We search 11 crystals that contain selenium for a bulk modulus of 81 GPa, allowing a tolerance of 1 GPa. Each candidate is treated individually with LAMMPS at the Stillinger-Weber level. For each candidate, the volume per atom has been determined in earlier calculations. These values are collected below.

```
candidate      structure  volume per atom (Å³)
Zn3HgSe4              Pm                 24.00
Zn3Hg2TeSe2S2         Pm                 24.58
ZnCd3SeS3             Pm                 24.29
Zn3HgSe4            P3m1                 24.02
CdHg5Se6            P31m                 28.07
Cd6Te3Se2S            Pm                 30.16
Hg8Te6SeS           Pmm2                 31.75
Zn3CdTe2Se2         Cmm2                 26.81
Zn4TeSeS2           Pmm2                 22.84
ZnCd3Te3Se           R3m                 30.88
CdHg2Te2Se          Imm2                 31.73
```

Earlier results for crystals that contain selenium show that those with a larger volume per atom mostly have a lower bulk modulus. This tendency guides the choice of candidates.

We begin with Hg8Te6SeS, for which the bulk modulus comes out as 45 GPa. This result is too low, so a crystal with a smaller volume per atom is chosen next: Zn4TeSeS2, with a volume per atom of 22.84 Å³. It gives 87 GPa. The linear estimate based on the preceding two results gives a volume per atom of roughly 24.11 Å³. We therefore calculate Zn3HgSe4 (P3m1) (24.02 Å³), the closest remaining candidate, and obtain 62 GPa. A linear estimate from the two most recent results suggests a volume per atom of approximately 23.12 Å³. The nearest remaining candidate is Zn3HgSe4 (Pm), with 24.00 Å³, which yields 64 GPa. Based on the results obtained so far and the rule guiding the search, the desired crystal would be expected to have a volume per atom between 22.84 Å³ and 24.00 Å³. None of the remaining candidates falls within this interval, so the search concludes without a match after four runs. The closest result was that of Zn4TeSeS2, at 87 GPa.